Calculations with r2SCAN in the unnamed code are used to identify, among 8 crystals that contain tantalum, a crystal with a volume per atom of 10.3 Å³, within 0.3 Å³. Candidates are taken one at a time.

The mean atomic mass of each candidate is already known and is listed below.

```
candidate            mean atomic mass (u)
Ta2Se5 (C2/m)                       108.1
ZrTa2Nb2N5 (I4/mmm)                  70.9
Zr2TaNbN4 (P-6m2)                    64.0
Zr2TiTaN4 (P4/mmm)                   58.4
TiTa2NbN4 (Pmm2)                     69.8
TaVMoC3 (P3m1)                       60.6
Zr2TaGe6 (C222)                      88.8
Ta2Al3Rh (P6_3/mmc)                  91.0
```

Among crystals that contain tantalum, earlier calculations indicate that those with a higher mean atomic mass generally also have a larger volume per atom, and the selection was made on this basis.

For the first candidate, Zr2TaNbN4, the volume per atom comes out as 11.3 Å³.

The result lies above the target, so TaVMoC3, whose mean atomic mass is lower at 60.6 u, is calculated next. It yields 10.2 Å³.

As the result lies within the tolerance, the search ended with this crystal.